MgPbSeS (P-6m2) and biaxial strain in the (0001) plane: a step-by-step search for a wanted minimum direct gap

Suppose we want the minimum direct gap of MgPbSeS (P-6m2) to be 0.97 eV, within 0.01 eV. At which biaxial strain in the (0001) plane does this happen? We find out through calculations with PBEsol, run in VASP. Only -0.8, 0, +0.8 and +1.6 % are available as settings for the runs, and any answer must be chosen from among them.

We begin with a first run at 0 %, which gives 0.88 eV. The value is below the target. Since one run does not show the direction, we try +0.8 % next and get 0.80 eV. Using a straight line through the last two points, we estimate that the target lies at about -0.90 %. The run at -0.8 %, the nearest available setting, yields 0.97 eV. That result is close enough to the target, 0.97 eV, and the search ends after three runs.